**The density of Ta6CN2 (C2/m) and the biaxial strain in the (001) plane needed to hit the target**

I wanted to find the biaxial strain in the (001) plane at which Ta6CN2 (C2/m) has a density of 15.997 g/cm³ (tolerance 0.040 g/cm³), so I ran CP2K 2026.2 with PBEsol at several settings. Any run I do has to be at one of -2.4, -1.2, 0, +1.2 and +2.4 %, as no other settings are possible.

The first calculation was at 0 %. It came out at 15.630 g/cm³. The last result was too low, and since stretching a crystal usually lowers its density, −1.2 % was the sensible next setting. That run gave 15.814 g/cm³. A straight line through the last two runs reaches the target at about −2.4 %. The nearest setting I could use was −2.4 %, and it gave 16.017 g/cm³. Close enough to the target, so I stopped here.